# Crystals that contain tellurium: picking a crystal with the desired band gap

There are 13 crystals that contain tellurium to choose from, and the goal is a band gap of 0.7 eV within 0.1 eV. Candidates are calculated in turn with LDA in GPAW. Before these calculations, the structures had been relaxed with r2SCAN+D3(BJ).

For each candidate the mean atomic mass is already available, as listed here.

| candidate | structure | mean atomic mass (u) |
|---|---|---|
| Ga6TeSe5 | Cm | 78 |
| In2Te3 | C2/m | 122 |
| BiSb3Te2Se4 | Cm | 115 |
| Bi2Te2S | Cm | 141 |
| In3TeSeS | Cm | 97 |
| BeTe | R-3m | 68 |
| Te2C | rutile | 89 |
| HfSnTe4 | P2/m | 135 |
| ZrHfTe2Se2 | P2/m | 114 |
| BiTeBr | Pnma | 139 |
| ScNbTe2Se2 | P-6m2 | 92 |
| Te2C | Cmce | 89 |
| Ga4Te2SeS | Cm | 81 |

Among crystals that contain tellurium, a higher mean atomic mass has mostly gone with a smaller band gap in earlier results, so the next candidate is chosen accordingly. Starting with Bi2Te2S, the calculated band gap is 0.2 eV. The last result lies below the target. Going to a lower mean atomic mass, the choice is In2Te3 with 122 u, giving 0.0 eV. In2Te3 broke the rule of thumb and moved the result away from the target, so more than the mean atomic mass is involved. The search continues. Since the value falls short, a candidate with a lower mean atomic mass comes next. That is In3TeSeS (97 u), which gives 0.4 eV. The straight line through the two most recent results crosses the target at a mean atomic mass of about 78 u. Ga6TeSe5, at 78 u, is the closest candidate left and gives 0.6 eV. That result is within the tolerance of the target, so this is the crystal the search was after.